Which biaxial strain in the (001) plane gives PtSb2 (Pa-3) a density of 11.178 g/cm³, within 0.020 g/cm³, is the question here, and calculations with HSE06 in the unnamed plane-wave code settle it. Only the settings -2.25, -1.5, -0.75 and 0 % enter the calculations, so the answer must come from among them.

At 0 %, the first calculation yields 10.783 g/cm³. The search now has a value that is too low. Because stretching a crystal usually lowers its density, it turns to -0.75 %, and this run produces 10.909 g/cm³.

Drawing a straight line through the two latest results puts the target near -2.35 %. At -2.25 %, the closest setting on offer, the result is 11.165 g/cm³. This meets the target of 11.178 g/cm³ within the tolerance, so no further runs are needed.